Search for a given mean nearest-neighbour distance among crystals of two elements

The question addressed here is which of 14 crystals of two elements has a mean nearest-neighbour distance of 3.067 Å, within 0.040 Å. The mean nearest-neighbour distance is calculated for one candidate at a time with LDA in GPAW. The candidates and their known values of the mean atomic mass are presented in the following table.

```
candidate  structure  mean atomic mass (u)
Cu2S           Pn-3m                 53.05
Zr3N4          Fd-3m                 47.10
InP        rock salt                 72.90
MnAu       CsCl type                125.95
PtGe           P2_13                133.86
MgTl       CsCl type                114.34
MgS        NiAs type                 28.18
Ga3Te          Fm-3m                 84.19
ScN        rock salt                 29.48
Si5Ge3            Pm                 44.79
Na3Pb2          Cmmm                 96.67
YB2           P6/mmm                 36.84
ScN          WC type                 29.48
VAl             Cmmm                 38.96
```

In crystals of two elements, a higher mean atomic mass has usually been associated with a larger mean nearest-neighbour distance. This observation, limited to crystals of two elements, guides the order in which candidates are examined.

The first calculation concerns InP and yields a mean nearest-neighbour distance of 2.705 Å.

The value lies below the target. The next candidate is therefore MgTl, with a higher mean atomic mass of 114.34 u, and its calculation yields 3.081 Å.

The result matches the target of 3.067 Å, so this crystal is the one sought, found after two runs.